To find which of 9 crystals that contain strontium came to a volume per atom of 14.14 Å³, within 1.00 Å³, candidates were calculated singly in CP2K 2026.2 with PBE. The candidates are listed below with their known mean atomic mass.

```
candidate,structure,mean atomic mass (u)
BaSrZrPbO6,F-43m,61.9
SrNiPt,Imma,113.8
SrCaSn2O6,Fm-3m,46.1
SrZrTiPbO6,I-4,53.0
SrCuPt,Imma,115.4
Ba6Sr6Pb4S3O,Fmm2,114.5
BaSrSO,R3m,68.3
Sr3BiAs,Pm-3m,109.4
Sr2TiIrO6,P4/mbm,51.1
```

The choice of candidates followed earlier results for crystals that contain strontium, in which a higher mean atomic mass mostly came with a larger volume per atom. Sr2TiIrO6 was calculated first. Its volume per atom was 12.41 Å³. The result was too low, so a crystal with a higher mean atomic mass was taken next: SrZrTiPbO6, whose mean atomic mass is 53.0 u. It gave 13.46 Å³. With this result the crystal sought was found, and no further candidates were calculated.